**Which of the mercury-doped crystals has the wanted change in volume per atom**

We search 10 mercury-doped crystals for a change in volume per atom of -0.59 %, within 0.10 %. Candidates are calculated one by one with r2SCAN in the unnamed code. The distance to the site's neighbours of every candidate is known from earlier calculations. The table lists them.

```
candidate	crystal structure	defect	mean distance to neighbours (Å)
ScTlS2	P6_3/mmc	Hg-doped, +1% biaxial strain in the (0001) plane, cell of 32 atoms	2.702
Ga5As4P	Cm	Hg-doped, cell of 30 atoms	2.585
ZnMoO4	P2/c	Hg-doped, cell of 24 atoms	2.288
GaInSb2	Cm	Hg-doped, cell of 24 atoms	2.778
LiTaO3	R3c	Hg-doped, cell of 70 atoms	2.559
CdSiAs2	I-42d	Hg-doped, cell of 40 atoms	2.653
MgS	P6_3mc	Hg-doped, cell of 48 atoms	2.561
GaIn5N6	P31m	Hg-doped, cell of 36 atoms	2.311
RbAu	CsCl type	Hg-doped, cell of 32 atoms	3.688
AlGaO3	R-3	Hg-doped, cell of 40 atoms	2.225
```

For mercury-doped crystals, earlier results show that a larger distance to the site's neighbours mostly goes with a smaller change in volume per atom. This guides the choice. The first candidate is Hg-doped AlGaO3. Its change in volume per atom comes out as 2.90 %. The value is too high. Next comes Hg-doped GaInSb2, whose distance to the site's neighbours is larger, at 2.778 Å. It gives -0.58 %. This crystal fits. No further candidate is needed.